## Screening of crystals that contain phosphorus for a chosen effective electron mass

Among 12 crystals that contain phosphorus, I searched for one whose effective electron mass is 0.311 mₑ to within 0.020 mₑ. Each candidate was calculated separately with r2SCAN in VASP.

From earlier calculations I already have the band gap for every candidate, as shown in the following table.

| candidate | structure | band gap (eV) |
|---|---|---|
| AlGaIn3As4P | Cm | 0.71 |
| AlGa2In2As4P | Cm | 0.85 |
| Al2Ga2Sb3P | Cmm2 | 0.48 |
| InPO4 | Cmmm | 1.77 |
| Ca2PBr | P-6m2 | 1.67 |
| In8As5P3 | P2 | 0.42 |
| KPH2SeO3 | Cm | 4.57 |
| Ga5As4P | R3m | 1.13 |
| Ba3AsPS8 | P3m1 | 1.73 |
| Ga4In2SbAs3P2 | P1 | 0.66 |
| AlGa3InAs3P2 | Cm | 1.39 |
| CaP2C | R-3m | 0.94 |

To choose among the candidates, I rely on earlier results for crystals that contain phosphorus, which show that those with a larger band gap mostly have a larger effective electron mass.

My first calculation was for AlGaIn3As4P. It gave 0.057 mₑ.

To bring the value up, I picked Ba3AsPS8, with a larger band gap (1.73 eV), and got 0.430 mₑ.

Linear estimate: band gap of about 1.40 eV. Nearest remaining candidate: AlGa3InAs3P2, 1.39 eV. Result: 0.092 mₑ.

By a linear estimate from the last two results, the target corresponds to a band gap near 1.61 eV. The closest candidate left is Ca2PBr, at 1.67 eV. It gave 0.324 mₑ.

With this result inside the tolerance, I have found the crystal, after four runs.